Matching a specified minimum direct gap among crystals that contain aluminium

Target: minimum direct gap of 3.321 eV, tolerance 0.080 eV. Candidates: 10 crystals that contain aluminium. Method: r2SCAN+D3(BJ). Program: GPAW. Calculations are made one candidate at a time. The geometries are those obtained from an earlier relaxation with LDA.

The mean atomic mass of each candidate is already known and is listed below.

| candidate | structure | mean atomic mass (u) |
|---|---|---|
| Ga3AlAs4 | Cm | 66.98 |
| Al3As2P | Imm2 | 43.63 |
| AlN | wurtzite | 20.49 |
| Al3AsP2 | Imm2 | 36.30 |
| Al4GaAs5 | Imm2 | 55.23 |
| Ga3AlN4 | Cm | 36.52 |
| AlAgH2CO5 | Imma | 22.89 |
| AlGa2Sb3 | P3m1 | 88.62 |
| AlGa2N3 | P3m1 | 34.74 |
| AlGa2As3 | P3m1 | 65.20 |

The choice is guided by earlier results for crystals that contain aluminium: in these, the minimum direct gap is mostly smaller where the mean atomic mass is higher.

Starting with Ga3AlAs4, the calculation yields a minimum direct gap of 1.286 eV. To raise the result, AlGa2N3 is chosen, whose mean atomic mass is lower (34.74 u). Its value is 3.135 eV. Below target. Selecting a lower mean atomic mass: AlAgH2CO5, mean atomic mass 22.89 u, result 3.268 eV. This crystal meets the criterion, which concludes the search.